This search goes through 12 crystals of space group Pm to find one with a Young's modulus of 92.06 GPa, within 7.00 GPa. Candidates are calculated one by one with PET-OMat-S, using UPET.

Earlier calculations give the formation energy of each candidate, as listed below.

```json
[
  {"candidate": "Fe3NiSb3As5", "formation energy (eV/atom)": -0.1319},
  {"candidate": "Ti2PtIrSi4", "formation energy (eV/atom)": -0.5112},
  {"candidate": "ScNbNi2", "formation energy (eV/atom)": -0.2904},
  {"candidate": "SbAs3", "formation energy (eV/atom)": 0.0183},
  {"candidate": "Al3Ga3Sb4As2", "formation energy (eV/atom)": -0.2018},
  {"candidate": "HfTi2WSi4", "formation energy (eV/atom)": -0.5815},
  {"candidate": "AlIn3SbN3", "formation energy (eV/atom)": -0.1251},
  {"candidate": "Al5GaAs5P", "formation energy (eV/atom)": -0.4765},
  {"candidate": "AlGa5Sb3As2P", "formation energy (eV/atom)": -0.2250},
  {"candidate": "Fe2Te3Se", "formation energy (eV/atom)": -0.2017},
  {"candidate": "HfTi5C3N3", "formation energy (eV/atom)": -1.3555},
  {"candidate": "PdPtSi2", "formation energy (eV/atom)": -0.6050}
]
```

For crystals of space group Pm, earlier results give a useful rule: when the formation energy is higher, the Young's modulus is mostly lower. The choice below follows this rule. The first calculation is for SbAs3 and gives 67.67 GPa. This is too low, so the next candidate should have a lower formation energy. We take AlIn3SbN3, whose formation energy is −0.1251 eV/atom. It gives 92.18 GPa. This result is within the tolerance, so this is the crystal being sought.